The question is which of 14 crystals that contain silicon has a transverse speed of sound of 1.9 km/s, within 0.1 km/s. The transverse speed of sound is calculated with SevenNet-0 in SevenNet, one candidate at a time.

Each candidate comes with a known mean atomic mass, listed here.

| candidate | mean atomic mass (u) |
|---|---|
| ZrTi2NiSi4 (Pm) | 44.75 |
| MgSiO3 (R-3) | 20.08 |
| SiGe3 (P-4m2) | 61.49 |
| Si3GeN4O2 (P1) | 24.49 |
| TiMo2Si2C5 (R3m) | 35.60 |
| CoNi7Si4Ge4 (Pm) | 54.54 |
| HfSiO4 (I4_1/amd) | 45.10 |
| Si2GeSn3S12 (P1) | 48.31 |
| Hf2Nb2SiN5 (Immm) | 64.09 |
| Si7Sn (P-4m2) | 39.41 |
| Sc2TiSiO7 (Cm) | 25.26 |
| VNiSiGe (Pm) | 52.59 |
| CdSiAs2 (I-42d) | 72.58 |
| La2SiGeO7 (Cm) | 44.59 |

Earlier results for crystals that contain silicon show that those with a higher mean atomic mass mostly have a lower transverse speed of sound, and this guides the choice of candidates.

Calculation starts with HfSiO4, whose transverse speed of sound comes out at 3.8 km/s.

With the result above the target, the search moves to a higher mean atomic mass and takes CdSiAs2 (72.58 u), which gives 1.9 km/s.

This crystal is the one sought, which ends the search after two runs.